# How the biaxial strain in the (001) plane changes the mean nearest-neighbour distance of CoCuSi2 (Pmc2_1)

Our task concerns CoCuSi2 (Pmc2_1). We look for the biaxial strain in the (001) plane at which its mean nearest-neighbour distance is 2.281 Å, within 0.001 Å. The calculations use PET-OMAD-S and run in UPET 0.3.1. Only the following settings can be chosen for a run: 0, +0.75, +1.5 and +2.25 %.

Our starting point is 0 %. There the calculation gives 2.277 Å. The current value is too low. Here the physics helps, since stretching a crystal usually moves its atoms apart. The next setting is therefore +1.5 %. It gives 2.285 Å. From the last two runs, a linear estimate gives about +0.75 %. The nearest available setting is +0.75 %. It yields 2.281 Å. The result is close enough to the target of 2.281 Å. We can stop the search now.